Which pressure gives Si3Ge (P2_1/m) a lattice parameter b of 3.9007 Å, within 0.0030 Å? This is determined with PET-OMat-S in UPET 0.3.1. The settings open to calculation are 0, 1.5, 3 and 4.5 GPa, and no others.

At 4.5 GPa the result is 3.8348 Å. The value so far is too low. Since pressure usually shortens the lattice parameters, the next run uses 3 GPa, which gives 3.8547 Å. Taking the last two runs as a straight line, the target falls at about −0.5 GPa. The closest setting available, 0 GPa, yields 3.9002 Å. This is within the tolerance. The search is complete after three runs.